Matching a wanted formation energy among crystals of space group Imm2 that contain selenium

The goal is a crystal with a formation energy of −0.6858 eV/atom, within 0.0300 eV/atom, from a pool of 10 crystals of space group Imm2 that contain selenium. Calculations with PBEsol, run in VASP, check the candidates one by one. We already have the mean atomic mass of each crystal, as listed here.

```
candidate	mean atomic mass (u)
MnZnCdSe3	78.3
Mg6Zn2Te7Se	78.0
BaSrSn2Se6	93.6
Cd3Te2Se	111.9
Hg3Te2Se	156.0
Mg2Hg3Te4Se	124.0
Mg7Se6S	48.3
Hg5TeSe4	144.6
Zn3Te2Se	88.4
MgCd4Te3Se2	101.5
```

The search is guided by earlier results for crystals of space group Imm2 that contain selenium, in which a higher mean atomic mass usually came with a higher formation energy.

1. For Hg5TeSe4, the first candidate, the result is −0.1840 eV/atom.
2. The result lies above the target. We move to a crystal with a lower mean atomic mass, Zn3Te2Se (88.4 u), and get −0.4765 eV/atom.
3. The value is above the target, so the next choice is Mg6Zn2Te7Se, with a lower mean atomic mass of 78.0 u, and it gives −0.6835 eV/atom.

This crystal meets the target, and the search stops here.